### Finding a crystal with a given mean nearest-neighbour distance among crystals of space group I4mm

We have 12 crystals of space group I4mm and want the one with a mean nearest-neighbour distance of 2.6263 Å, allowing 0.0300 Å. The mean nearest-neighbour distance is calculated with PBEsol in VASP 6.6.1 for one candidate at a time. The following table gives the known mean atomic mass for each candidate.

| candidate | mean atomic mass (u) |
|---|---|
| BaCu2AsP | 74 |
| CoCuAu4Sn2 | 143 |
| Ti2NbC2N | 38 |
| TiPbTeO2 | 83 |
| Hf4Si4P2ICl | 88 |
| KLi2CuO2 | 25 |
| YSc2In2N5 | 48 |
| NbSnPb2O6 | 72 |
| AlCuPt | 95 |
| K4Mg4SbAs3 | 50 |
| GdAl3Cu | 60 |
| KLuIrO4 | 67 |

Among crystals of space group I4mm, earlier results show the mean nearest-neighbour distance mostly rising with the mean atomic mass: a higher mean atomic mass usually means a larger mean nearest-neighbour distance. This guides the search.

Our first run is for KLi2CuO2, which gives 1.9991 Å.

The value is too low, so we choose Hf4Si4P2ICl, which has a higher mean atomic mass of 88 u. The calculation gives 2.6311 Å.

We are within the tolerance now, so the search stops here with this crystal after two runs.